Calculations with r2SCAN in VASP 6.6.1, one candidate at a time, are used to find which of 12 crystals that contain indium has an effective electron mass of 0.268 mₑ, allowing 0.020 mₑ. For every candidate, the band gap is known from previous calculations, as the following table shows.

| candidate | structure | band gap (eV) |
|---|---|---|
| LaInAu2O4 | C2/m | 1.8 |
| Al3InN4 | Pm-3m | 2.7 |
| Rb2NaInF6 | Fm-3m | 6.4 |
| In4SbP3 | P-43m | 0.3 |
| Ga3InS6 | P1 | 2.3 |
| Al5InSb4As2 | P3m1 | 0.7 |
| YScIn2N4 | Pmm2 | 1.9 |
| Cs3RbLi2In2I12 | R3m | 1.5 |
| InCuSi2O6 | R3 | 0.6 |
| InAlSb2 | R3m | 0.8 |
| GaIn3S6 | R3 | 0.9 |
| NaInO2 | P6_3/mmc | 1.3 |

Among crystals that contain indium, the band gap and the effective electron mass tend to rise together in earlier results, so a larger band gap points to a larger effective electron mass. This helps decide where to look.

To start with, Cs3RbLi2In2I12 is calculated and gives 0.477 mₑ.

Being too high, the result points towards a smaller band gap, so In4SbP3 is tried next. Its band gap is 0.3 eV, and it yields 0.038 mₑ.

A straight line through the last two results puts the target at a band gap of about 0.9 eV. Of the crystals left, GaIn3S6 comes closest with 0.9 eV, and it gives 0.100 mₑ.

That is too low, so the next candidate should have a larger band gap: NaInO2, with 1.3 eV. It gives 0.272 mₑ.

That falls inside the tolerance, so this is the crystal the search set out to find.